# Target density of Co3CuAg2 (P3m1) via control of biaxial strain in the (0001) plane

This search determines the biaxial strain in the (0001) plane that brings the density of Co3CuAg2 (P3m1) to 9.53 g/cm³, within 0.02 g/cm³. Calculations use PBE and are performed in VASP. Runs are available only at the following settings: -1.6, -0.8, 0, +0.8 and +1.6 %.

Run 1, at −0.8 %: 9.44 g/cm³. The current result is too low. It is known that stretching a crystal usually lowers its density. Accordingly, −1.6 % is chosen next. Result: 9.53 g/cm³. This value lies within the tolerance around the target of 9.53 g/cm³, so the search stops here.